# Biaxial strain in the (0001) plane required for a target mean nearest-neighbour distance in In2Se2S (P-3m1)

For In2Se2S (P-3m1), the biaxial strain in the (0001) plane giving a mean nearest-neighbour distance of 2.677 Å, within 0.002 Å, is located through PET-OMat-S+D3(BJ) calculations in UPET 0.3.1. Runs are possible only at -2, -1, 0, +1 and +2 %.

The first run, at +2 %, gives 2.707 Å. The current value is too high, and stretching a crystal usually moves its atoms apart. The search therefore moves to +1 %. The result there is 2.697 Å.

A straight line through the last two runs reaches the target near -1.0 %. The nearest available setting, -1 %, gives 2.677 Å. This is close enough to 2.677 Å. The search is complete.

The following table summarizes each run in the sequence in which it was carried out.

\begin{tabular}{lr}
\hline
strain (\%) & mean nearest-neighbour distance (Å) \\
\hline
2 & 2.707 \\
1 & 2.697 \\
-1 & 2.677 \\
\hline
\end{tabular}